## Finding the share of Ga replaced by In at which GaAlP2 (R3m) reaches a target volume per atom

The task is to find the share of Ga replaced by In at which GaAlP2 (R3m) has a volume per atom of 23.007 Å³, to within 0.100 Å³. Each run uses PET-MAD-S 1.6 in UPET 0.3.1. Runs can only be done at 0, 33.3, 66.7 and 100 %. Nothing in between is available.

The first run, at 33.3 %, gives 21.212 Å³. This is too low, and a single run does not show which way to go. A second run at 100 % gives 23.034 Å³.

The target of 23.007 Å³ is met within the tolerance, and the search finishes after two runs. For exactly 23.007 Å³, interpolation between the runs suggests about 99.0 %.